Finding the thickness of a film with (100) faces at which Na3AsSe4 (P-42_1c) has the electron affinity we want

Here is the question. At which thickness of a film with (100) faces does the electron affinity of Na3AsSe4 (P-42_1c) reach 4.715 eV, within 0.020 eV? We answer it with PBE calculations in VASP. The catch is that runs exist for 7.4, 11.1, 14.8 and 18.6 Å and for nothing in between.

The first run is at 7.4 Å. It gives 4.203 eV.

At the extreme setting used first, the computed value is too low. The remaining settings lie on a single side, and 14.8 Å is taken next. It gives 4.728 eV.

That result falls inside the tolerance. The search ends here, with two runs in total.